The aim here is to find the biaxial strain in the (0001) plane that gives GaAlN2 (P3m1) a mean nearest-neighbour distance of 1.9026 Å, within 0.0008 Å. I ran the calculations with PET-MAD-S 1.6 in UPET. The available settings are -1, -0.5, 0, +0.5 and +1 %. No runs are possible between or beyond these values.

At 0 %, the first run gave 1.9063 Å. The value so far is too high. Since stretching a crystal usually moves its atoms apart, I moved to −0.5 %, which gave 1.9028 Å. Since this lies within the tolerance, no further runs were needed. The search took two runs in total.